For ScInSiGeO7 (P1), the question is what biaxial strain in the (001) plane gives a density of 4.427 g/cm³, within 0.004 g/cm³. Runs at different settings were calculated in VASP with PBE. No settings other than -1, -0.5, 0, +0.5 and +1 % can be used in the calculations.

At 0 %, the first calculation gives 4.447 g/cm³. The current result is too high. From physics it is known that stretching a crystal usually lowers its density. Following this, the next run used +0.5 % and gave 4.426 g/cm³. Since this lies within the tolerance, no further runs are needed. If the runs are interpolated, the setting for exactly 4.427 g/cm³ comes out as about +0.476 %.